For AlCuS2 (P6_3/mmc), the volume per atom depends on the strain along [11-20] under uniaxial stress. We look for the setting that gives 19.042 Å³, within 0.020 Å³, using GAM in VASP 6.6.1. Not every setting can be computed. The runs are limited to -1.2, 0, +1.2 and +2.4 %.

A first calculation at −1.2 % gives 18.901 Å³. Here the result is too low. Since stretching a crystal usually gives it more volume, we can tell where to look rather than guess. The next run uses +1.2 %, and it yields 19.170 Å³. The last two runs define a straight line. It meets the target at about +0.1 %, so we take the nearest setting, 0 %. The result is 19.036 Å³. This is within the tolerance of the target, so the search ends after three runs.